# Finding the strain along [001] under uniaxial stress for a target uniaxial stress in AlAgSe2 (I-42d)

For AlAgSe2 (I-42d), the uniaxial stress depends on the strain along [001] under uniaxial stress. This search finds the strain along [001] under uniaxial stress that gives a uniaxial stress of -0.28 GPa, within 0.03 GPa. The calculations are done with r2SCAN in VASP 6.6.1. The available settings are limited to -1, -0.5, +0.5 and +1 %.

The starting setting is +1 %. The calculated value there is 0.29 GPa.

The value so far is too high. Since more stretching needs more tensile stress, the next setting is taken from the side this points to. That setting is -0.5 %. It gives -0.15 GPa.

A straight line through the last two runs reaches the target at about -0.94 %. The nearest available setting is -1 %. The run at -1 % gives -0.28 GPa.

This value lies within the tolerance. The search is complete after three runs.